The search covers 12 crystals of space group I-4m2. The target is a volume per atom of 21.514 Å³ with a tolerance of 0.800 Å³, and each candidate is calculated singly with rSCAN in VASP. The following table gives the known mean atomic mass of each candidate.

```
candidate  mean atomic mass (u)
In3Sb2As                 110.48
Al5As2P3                  37.77
PdPtSi                   109.86
Ga5AsP4                   54.74
Y2AsPO8                   34.31
Si4GeSn                   50.61
AlIn2P3                   58.26
Al3Sb2As                  66.56
MgCd2Te2S                 89.40
GeBiSbTe4                130.54
AlGa2Sb3                  88.62
Sc2GaInN4                 41.31
```

For crystals of space group I-4m2, those with a higher mean atomic mass have mostly shown a larger volume per atom in earlier results. The choice of the next candidate follows this pattern.

First, GeBiSbTe4 is examined. Its volume per atom is 32.734 Å³.

The value exceeds the target, so the search moves to a lower mean atomic mass. The next candidate, AlGa2Sb3, has 88.62 u. It yields 29.131 Å³.

Since the result is too high, a candidate with a lower mean atomic mass is chosen. Ga5AsP4 has a mean atomic mass of 54.74 u and gives 20.717 Å³.

This crystal is therefore the one sought, and the search ends.